Crystals of four elements with a prescribed shear modulus

The target is a shear modulus of 113.6 GPa, within 3.0 GPa, among 10 crystals of four elements. Each candidate is calculated in turn with PBEsol, using Quantum ESPRESSO.

The table lists the volume per atom for each candidate, known from earlier calculations.

```json
[
  {"candidate": "Al2GaBiAs2 (I-4m2)", "volume per atom (Å³)": 25.57},
  {"candidate": "Al2GaAs2P (I-4m2)", "volume per atom (Å³)": 21.98},
  {"candidate": "K2Li2TeS (Imma)", "volume per atom (Å³)": 25.18},
  {"candidate": "Y4MgZnS8 (F-43m)", "volume per atom (Å³)": 23.48},
  {"candidate": "ZrSiGe4N8 (R3m)", "volume per atom (Å³)": 10.33},
  {"candidate": "MgAl2GeN4 (I-4)", "volume per atom (Å³)": 11.06},
  {"candidate": "AlGa2SbP2 (I-4m2)", "volume per atom (Å³)": 22.70},
  {"candidate": "Cd2HgTeS2 (P3m1)", "volume per atom (Å³)": 27.97},
  {"candidate": "BaSrLi2P2 (Imm2)", "volume per atom (Å³)": 23.19},
  {"candidate": "MgZrB2O6 (R-3)", "volume per atom (Å³)": 9.87}
]
```

Among crystals of four elements, a larger volume per atom has mostly gone with a lower shear modulus in earlier results, and the search uses this to choose.

For BaSrLi2P2, the first candidate, the calculation gives 33.8 GPa.

Since the result falls short of the target, ZrSiGe4N8 follows, its volume per atom being smaller at 10.33 Å³. The result is 113.8 GPa.

The search ends here, since this crystal meets the target of 113.6 GPa.